Locating the strain along [001] under uniaxial stress at which Ta2O5 (Cm) attains a required density

To identify the strain along [001] under uniaxial stress giving a density of 7.90 g/cm³ (tolerance 0.01 g/cm³) for Ta2O5 (Cm), we performed PBE calculations in VASP at several settings. Runs are available at -1.6, -0.8, 0, +0.8 and +1.6 % and at no other settings.

A calculation at 0 % gives a value of 7.96 g/cm³. The value obtained so far is too high. Since stretching a crystal usually lowers its density, the next run was made at +0.8 %, which gives 7.93 g/cm³.

A linear estimate based on the last two points places the target near +1.60 %. We therefore ran at +1.6 %, the closest setting available, and obtained 7.90 g/cm³. This meets the target within the tolerance, and the search is therefore complete.